At which biaxial strain in its plane does the ionisation energy of ZnCl2 (single layer) reach 8.85 eV, within 0.01 eV? I answer this with HSE06@PBE calculations in GPAW. Before these calculations, all structures were relaxed with PBE. The settings I can compute are limited to -2, -1, 0, +1 and +2 %.

Run one, at 0 %: 8.94 eV.

This is too high. A single run does not tell me the direction, so I add a run at -2 % and get 8.83 eV.

Runs at -2 % and 0 % enclose the target, so I go to -1 %. It gives 8.89 eV.

I found no setting that works. The target of 8.85 eV lies between the results for -2 % and -1 %, which are neighbours in the list, yet both miss the tolerance. Closest: -2 %, with 8.83 eV. Linear interpolation puts the target near -1.7 %.

Table of runs, in order of execution:

```
strain (%)  ionisation energy (eV)
0                             8.94
-2                            8.83
-1                            8.89
```